Among 11 films with (110) faces, I looked for one with an electron affinity of 4.13 eV, give or take 0.10 eV. Each candidate was calculated separately with HSE06+D3(BJ) in VASP. For the geometries, I used structures that had already been relaxed with PBE, a different method.

For each candidate, the band gap is already available from earlier calculations:

\begin{tabular}{lrrr}
\hline
candidate & crystal structure & film & band gap (eV) \\
\hline
AlAs(110) & zinc blende & 12.2 Å & 1.7 \\
Al5As3P2(110) & – & 10 Å, P at the surface & 1.5 \\
InAs(110) & zinc blende & 6.6 Å & 1.1 \\
KBH4(110) & F-43m & 4.7 Å & 6.6 \\
CuCl(110) & zinc blende & 9.6 Å & 2.7 \\
LuN(110) & rock salt & 10.1 Å & 1.6 \\
HgSe(110) & zinc blende & 19.9 Å & 0.5 \\
CsCl(110) & rock salt & 7.5 Å & 5.0 \\
Al5Sb2As3(110) & – & 10 Å, Sb at the surface & 0.9 \\
InSb(110) & zinc blende & 9.3 Å & 1.3 \\
SrTe(110) & rock salt & 9.5 Å & 2.5 \\
\hline
\end{tabular}

The earlier results for films with (110) faces point to a trend: a larger band gap mostly goes along with a smaller electron affinity. That's what guides the choice here.

The first candidate is CuCl(110), and its electron affinity comes out at 3.77 eV.

Too low. Moving to a smaller band gap, the next candidate is SrTe(110) (2.5 eV), which gives 2.25 eV.

SrTe(110) went in the opposite direction to what the band gap suggested, so the band gap is only a rough guide. Since the result is below the target, I picked a crystal with a smaller band gap, HgSe(110) with 0.5 eV, and got 5.28 eV.

Going by a straight line through the last two results, the target sits at roughly 1.3 eV in band gap. Next is InSb(110) (1.3 eV), the closest match left, at 3.66 eV.

The linear estimate from the last two results is a band gap of about 1.1 eV. InAs(110) comes closest among those left, with 1.1 eV, and gives 4.17 eV.

This crystal fits 4.13 eV, which means the search is over after five runs.